There are 10 candidates, all of them films with (100) faces. We want one with a minimum direct gap of 1.696 eV, accurate to 0.100 eV. The calculations use PBEsol, run in the unnamed plane-wave code.

Earlier calculations provide one number per candidate, the mean nearest-neighbour distance. The table shows them.

| candidate | crystal structure | film | mean nearest-neighbour distance (Å) |
|---|---|---|---|
| Ba2CdAs2(100) | Cmc2_1 | 6.8 Å | 2.8367 |
| Sr2MgB2O6(100) | C2/m | 7.9 Å | 1.6519 |
| BiVO4(100) | I4_1/amd | 11.0 Å | 1.8095 |
| Ba2HfSe4(100) | I4/mmm | 5.1 Å | 2.7340 |
| CaSO4(100) | Cmcm | 7.0 Å | 1.6259 |
| KAgSb2S4(100) | C2 | 10.2 Å | 2.5227 |
| Ba2SnPbO6(100) | I4/m | 8.9 Å | 2.1557 |
| Cu2GeTeS2(100) | Imm2 | 3.9 Å | 2.2470 |
| Zn2CdTe3(100) | I-4m2 | 6.6 Å | 2.6315 |
| Sr2ZrHfO6(100) | I4/m | 11.5 Å | 2.1136 |

Earlier results for films with (100) faces show a trend. Those with a larger mean nearest-neighbour distance mostly have a smaller minimum direct gap. We use this to guide the choice. Step 1: calculate Ba2CdAs2(100). The result is 0.739 eV. Too low. Next comes Zn2CdTe3(100), with a smaller mean nearest-neighbour distance of 2.6315 Å. It yields 1.615 eV. The result agrees with the target 1.696 eV within the tolerance. The search ends with this crystal after two runs.